# A target effective electron mass among crystals that contain yttrium

The aim is to find, among 10 crystals that contain yttrium, one with an effective electron mass of 0.34 mₑ, within a tolerance of 0.04 mₑ. The calculations use WC in SIESTA and are done one candidate at a time. The structures used here are not relaxed with the same method. They were relaxed earlier with PBEsol. For each candidate, the band gap from earlier calculations is as follows.

| candidate | structure | band gap (eV) |
|---|---|---|
| Y2ScInN4 | R3m | 0.76 |
| Y2SiGeO7 | Cm | 4.48 |
| LaYNb2O8 | C2 | 3.46 |
| YAlGaBiO6 | R3 | 2.83 |
| YScInN3 | Imm2 | 1.09 |
| LaYSc2O6 | P3m1 | 3.24 |
| La2YAlO6 | P4/mmm | 1.74 |
| Y2GaN3 | P3m1 | 0.98 |
| YAlO3 | Imma | 4.35 |
| LaYAl2O6 | P3m1 | 2.70 |

For crystals that contain yttrium, earlier results suggest that a larger band gap usually comes with a larger effective electron mass, and the search follows this. We start with La2YAlO6. Its effective electron mass is 0.63 mₑ. Since the result exceeds the target, the next choice is Y2ScInN4, whose band gap of 0.76 eV is smaller. It yields 0.35 mₑ. This crystal is the one the search was for. It took two runs to find it.